The question was at which biaxial strain in the (0001) plane the volume per atom of LiGaSeS (P3m1) reached 20.4 Å³, within 0.1 Å³. I answered it with calculations using PBE+D3(BJ) in the unnamed code. Runs were possible at -2, -1, 0, +1 and +2 % and at no other settings.

The starting point was 0 %, and the run there gave 20.8 Å³. Since stretching a crystal usually gives it more volume and the current value was too high, the next run went to -2 %. That run gave 20.1 Å³. From a linear estimate based on the last two runs, the target lay at about -1.1 %. I used -1 %, the nearest setting available, and got 20.4 Å³. That was within the tolerance of the target, so the search stopped there.